**Screening crystals of space group I4/mmm that contain oxygen for a chosen minimum direct gap**

The search covers 10 crystals of space group I4/mmm that contain oxygen, with a minimum direct gap of 3.684 eV, within 0.080 eV, as the aim. One candidate at a time is calculated with HSE06@PBE in GPAW. Before these calculations, the structures were relaxed with r2SCAN.

The candidates and their known mean atomic mass are these:

```
candidate      mean atomic mass (u)
BaO2                             56
K2HgO2                           62
Y2MgO4                           38
Hf2N2O                           80
RbAgO                            70
Zr2HfO6                          51
Cs2HgO2                         100
Sr2SnO4                          51
CaO2                             24
Ba2SrHf4PbO12                    74
```

For crystals of space group I4/mmm that contain oxygen, earlier results show that a higher mean atomic mass mostly goes with a smaller minimum direct gap, and this guides the choice. Starting with CaO2, the result is 5.278 eV. Since the result lies above the target, the next candidate should have a higher mean atomic mass. The choice is K2HgO2 (62 u), giving 3.740 eV. The result meets the target of 3.684 eV within the tolerance, so this is the crystal sought.